This entry records a search for the biaxial strain in the (001) plane at which ScGaN2 (C2/m) attains a minimum direct gap of 1.164 eV to within 0.010 eV, using PBE in VASP. Calculations for this entry are available only at 0, +1, +2 and +3 %.

Starting at +2 %, the calculation gives 1.280 eV. The value is too high so far, and with a single data point the direction is not yet known. The second run, at +1 %, comes out at 1.368 eV. A straight line through the last two runs reaches the target at about +3.3 %. The nearest available setting is +3 %, which gives 1.171 eV. This meets the target: at +3 % the value is 1.171 eV, found after three runs.